It was to be found at which biaxial strain in the (0001) plane the volume per atom of LaLuAl2O6 (R32) comes to 10.705 Å³, within 0.030 Å³. For this, calculations were run with PBEsol in VASP. No runs can be made at settings other than -1.2, 0, +1.2 and +2.4 %.

A first run was made at 0 % and gave 10.321 Å³. The run so far gave a value that is too low, and stretching a crystal usually gives it more volume. This points towards +2.4 %, which was run next and gave 10.698 Å³. The target of 10.705 Å³ is met within the tolerance, so no further runs were needed.